At which pressure does the lattice parameter b of MgZrTiO5 (Cmc2_1) come to 10.040 Å, within 0.007 Å? This was determined from PET-OMat-S+D3(BJ) calculations in UPET 0.3.1. Calculations can be carried out at 0, 2, 4 and 8 GPa only.

A first calculation was made at 0 GPa, giving 10.084 Å. The value so far is too high. Since pressure usually shortens the lattice parameters, the next run uses 2 GPa, which gives 10.043 Å. This falls within the tolerance, so the search is complete after two runs.